# Reaching a wanted band gap in Rb2KNb3O9 (P3m1) by adjusting the pressure

The question for Rb2KNb3O9 (P3m1) is this: at which pressure does its band gap come to 3.90 eV, within 0.03 eV? Calculations with HSE06 in VASP will tell us. The calculations, however, can be carried out only at 0, 3, 6 and 12 GPa, so any answer has to come from among these settings.

The search opens with a run at 0 GPa, which gives 4.10 eV. The first run was made at one end of the range of settings, and its value came out too high. Only settings on one side of it are left to try, so we turn next to 6 GPa, which gives 3.72 eV. If we draw a straight line through the last two results, it meets the target at roughly 3.2 GPa. We therefore run at 3 GPa, the closest setting available, and obtain 3.90 eV. This meets the target of 3.90 eV within the tolerance, which brings the search to an end.